Target: a shear modulus of 21.35 GPa, within 1.00 GPa. The candidates are 12 crystals that contain aluminium. We run PBE+D3(BJ) calculations in the unnamed plane-wave code, one crystal after another.

The table below shows the mean nearest-neighbour distance for each candidate. These values come from earlier calculations.

```
candidate    structure  mean nearest-neighbour distance (Å)
AlBPN            P-6m2                                1.823
Al3Ga5Se8         P3m1                                2.463
Ba2NbAlO6        Fm-3m                                2.146
Al8Se5S3          P3m1                                2.400
Al2SeS           P-3m1                                2.382
Al3GaTeSe3          Cm                                2.486
Li3AlGa2S6          C2                                2.326
AlSbTeSe2          R3m                                2.732
AlP               R-3m                                2.299
Al3GaTe2Se2       P3m1                                2.528
AlGa3Te2Se2       P3m1                                2.517
Al2SeS2          P-3m1                                2.267
```

Earlier results for crystals that contain aluminium show a trend. Those with a larger mean nearest-neighbour distance mostly have a lower shear modulus. We use this to guide the choice. We start with AlP. The result is 43.23 GPa. Since the value is too high, we look for a larger mean nearest-neighbour distance. Al3GaTeSe3 has 2.486 Å. It gives 17.40 GPa. A straight line through the last two results puts the target at a mean nearest-neighbour distance of about 2.457 Å. Of the remaining candidates, Al3Ga5Se8 comes nearest (2.463 Å). It gives 18.96 GPa. The value falls short. Al8Se5S3 has a smaller mean nearest-neighbour distance, namely 2.400 Å. We calculate it and get 19.25 GPa. This is too low. So we pick a crystal with a smaller mean nearest-neighbour distance: Al2SeS, at 2.382 Å. It gives 19.59 GPa. Too low. We move to a smaller mean nearest-neighbour distance and try Li3AlGa2S6 (2.326 Å). The result is 20.67 GPa. This crystal meets the target of 21.35 GPa within the tolerance. We stop here, after six runs.